Which number of layers gives CdCl2 (R-3m) an electron affinity of 3.887 eV, to within 0.020 eV? We find out by calculating with r2SCAN in VASP 6.6.1. The structures we start from come out of an earlier relaxation with r2SCAN+D3(BJ), not with the method used here. We can only run calculations at 1, 2, 3 and 5 layers, so those are the settings we have to work with.

At 5 layers, our first calculation gives 4.048 eV. Starting at an end of the range, we get a value that is too high. That leaves one direction to search in. 3 layers comes next and gives 3.981 eV. The value moves toward the target without reaching it. We step further to 1 layer and get 3.682 eV. We now have the target between 1 layer and 3 layers, so the next run is at 2 layers. It gives 3.895 eV. Close enough: the result sits within the tolerance, so the search ends here.